## Films with (100) faces: picking a crystal by its ionisation energy

The task is to find, among 10 films with (100) faces, one with an ionisation energy of 5.9 eV, to within 0.1 eV. Each candidate needs its own PBEsol calculation in GPAW 26.7.0. Previous calculations supply the mean nearest-neighbour distance of all candidates, listed below.

| candidate | crystal structure | film | mean nearest-neighbour distance (Å) |
|---|---|---|---|
| ZnCl2(100) | Pna2_1 | 9.6 Å | 2.197 |
| AlNO4(100) | P2_1 | 7.8 Å | 1.413 |
| SiO2(100) | Pna2_1 | 5.1 Å | 1.631 |
| In3SbAsP(100) | Imm2 | 10.9 Å | 2.613 |
| CdPb2S3(100) | Immm | 8.0 Å | 2.564 |
| Al3AsP2(100) | Imm2 | 3.9 Å | 2.319 |
| KC(100) | Immm | 11.7 Å | 2.095 |
| AlIn2As3(100) | Imm2 | 8.4 Å | 2.509 |
| CsTlP2S6(100) | Imm2 | 7.1 Å | 2.281 |
| Sn2SeS(100) | Pmn2_1 | 6.2 Å | 2.555 |

The choice follows a trend from earlier results for films with (100) faces. Where the mean nearest-neighbour distance is larger, the ionisation energy is mostly lower.

1. AlNO4(100) comes first, with an ionisation energy of 8.0 eV.
2. Too high, so you choose ZnCl2(100), whose mean nearest-neighbour distance is larger at 2.197 Å. The calculation gives 7.1 eV.
3. To bring the value down, you take Sn2SeS(100), with a larger mean nearest-neighbour distance (2.555 Å), and obtain 4.9 eV.
4. From a linear estimate, the target sits at a mean nearest-neighbour distance of about 2.392 Å. Al3AsP2(100), with 2.319 Å, is the nearest candidate left and gives 5.9 eV.

The value is close enough to 5.9 eV, so this crystal is the answer.